We want the biaxial strain in the (010) plane at which the mean nearest-neighbour distance of Y3Sc2InN6 (Cm) reaches 2.270 Å, within 0.002 Å, and we find it with PBEsol calculations in VASP 6.6.1. The runs are limited to -2.25, -1.5, -0.75 and 0 %, and nothing in between.

Running first at 0 %, we get 2.304 Å. Right now we are too high. Here the physics helps: stretching a crystal usually moves its atoms apart. That points us to -0.75 %, which gives 2.295 Å.

We take a linear estimate through the last two runs: about -2.83 %. The nearest available setting, -2.25 %, gives 2.269 Å. At -2.25 % we get 2.269 Å, which meets the target of 2.270 Å, after three runs in all.